### AlGaPN (R3m): solving for the share of P replaced by As that yields a given lattice parameter c

Goal of this workflow: a lattice parameter c of 18.4092 Å (within 0.0500 Å) for AlGaPN (R3m), reached by adjusting the share of P replaced by As. Each run is a MACE-MPA-0 calculation in MACE. Only the following settings are available for runs: 0, 25, 50, 75 and 100 %.

Our first setting is 75 %, which gives 18.1038 Å. That is too low, and one run does not tell us which way to go, so we try 50 % next. It gives 17.8100 Å. The last step went the wrong way, so we turn around and try 100 %, on the other side. It gives 18.4247 Å. Since the value is within the tolerance, the workflow stops at this point. An interpolation between the calculated points puts exactly 18.4092 Å at around 98.8 %.